This section searches for the pressure that gives SiSnC3 (R3m) a mean nearest-neighbour distance of 1.828 Å, within 0.001 Å, using LDA in CP2K. The available settings are 0, 4, 8 and 12 GPa. Calculations at any other setting cannot be requested.

The first run, at 0 GPa, gives 1.838 Å. The next run uses 4 GPa. It was chosen because the value so far is too high and because pressure usually brings the atoms closer together. The result is 1.828 Å. The result is within the tolerance, which ends the search.